Question: which pressure gives AlIn2As2P (Cm) a mean nearest-neighbour distance of 2.451 Å, to within 0.004 Å? Runs with VASP 6.6.1 at the PBE level settle it. The calculations are limited to 0, 2, 4 and 8 GPa.

The first run, at 0 GPa, gives 2.486 Å.

The value so far is too high. Since pressure usually brings the atoms closer together, the next setting is 2 GPa, which gives 2.460 Å.

Continuing in the same direction to 4 GPa gives 2.438 Å, since the last step was not enough.

Between the neighbouring settings 2 GPa and 4 GPa the result passes 2.451 Å, but neither lies within tolerance. The best available is 2 GPa, giving 2.460 Å. A linear estimate places the target at about 2.8 GPa.